Calculations with r2SCAN+D4 in the unnamed plane-wave code are performed on one candidate at a time to find which of 10 crystals of three elements has a band gap of 1.21 eV, within 0.06 eV. Values of the volume per atom are available from earlier calculations for all candidates and are collected in the table below.

| candidate | volume per atom (Å³) |
|---|---|
| Ga3InAs4 (P-43m) | 23.842 |
| AlGaO3 (R-3) | 8.990 |
| In7As6P (R3m) | 27.808 |
| Ga3InTe4 (P3m1) | 31.923 |
| Ga2AsP (P3m1) | 21.211 |
| Ga2AsP (P2_1/m) | 21.418 |
| Zn4SeS3 (P3m1) | 20.113 |
| CdZnS2 (P-4m2) | 22.062 |
| InAlN2 (P3m1) | 12.828 |
| ZnCdSe2 (P-4m2) | 24.077 |

Earlier results indicate that, within crystals of three elements, the band gap mostly falls as the volume per atom rises: those with a larger volume per atom have a smaller band gap. The search was directed on this basis. Calculation of Ga3InAs4 as the first candidate yields 0.64 eV. To raise the result, a crystal with a smaller volume per atom is selected: Ga2AsP (P3m1) (21.211 Å³). Its calculation yields 1.22 eV. The target of 1.21 eV is reached within the tolerance, and the search was completed after two runs with this crystal.